Search over biaxial strain in its plane for a target film height in WMoS4 (single layer)

Goal: find the biaxial strain in its plane at which the film height of WMoS4 (single layer) reaches 3.14 Å, within 0.01 Å. Calculations with CHGNet 0.3.0+D3(BJ) in the chgnet package are used to answer this. Of all possible settings, only -1.5, -0.75, 0, +0.75 and +1.5 % can be used in a run.

Starting point 0 % yields 3.16 Å.

Above target so far. To find out which way to go, the next run is at +1.5 % and gives 3.12 Å.

The target should fall at about +0.75 %, going by a straight line through the last two runs. +0.75 % is the nearest available choice and gives 3.14 Å.

Close enough to 3.14 Å. Done after three runs.